In this section I look among 9 films with (11-20) faces for one whose surface energy is 2.5 J/m², to within 0.1 J/m². Each candidate was calculated in turn with PET-OMAD-S, using UPET. Earlier calculations provide the mean nearest-neighbour distance of every candidate, and I collect them here.

\begin{tabular}{lrrr}
\hline
candidate & crystal structure & film & mean nearest-neighbour distance (Å) \\
\hline
Pb5Se2S3(11-20) & R-3m & 8.5 Å & 2.77 \\
TaNbC(11-20) & P3m1 & 7.8 Å & 2.11 \\
La2Al2I(11-20) & P6\_3/mmc & 8.7 Å & 2.94 \\
Ti2CN(11-20) & R-3m & 7.6 Å & 2.03 \\
NbN(11-20) & NiAs type & 8.9 Å & 2.12 \\
Al6Cu3Ir(11-20) & P3m1 & 8.3 Å & 2.45 \\
CaGaAgSb2(11-20) & P3m1 & 6.8 Å & 2.75 \\
ZnCd2Hg2Te5(11-20) & R3m & 9.3 Å & 2.72 \\
WP(11-20) & WC type & 9.6 Å & 2.42 \\
\hline
\end{tabular}

In earlier results for films with (11-20) faces, the mean nearest-neighbour distance and the surface energy have mostly moved in opposite directions, a larger mean nearest-neighbour distance going with a lower surface energy. I follow this trend in picking the next candidate. For CaGaAgSb2(11-20), the first candidate, I obtain 0.5 J/m². Too low. The next choice is therefore NbN(11-20), with a smaller mean nearest-neighbour distance of 2.12 Å. Its result is 2.5 J/m². The calculation for NbN(11-20) gives 2.5 J/m², which satisfies the target. I needed two runs in all.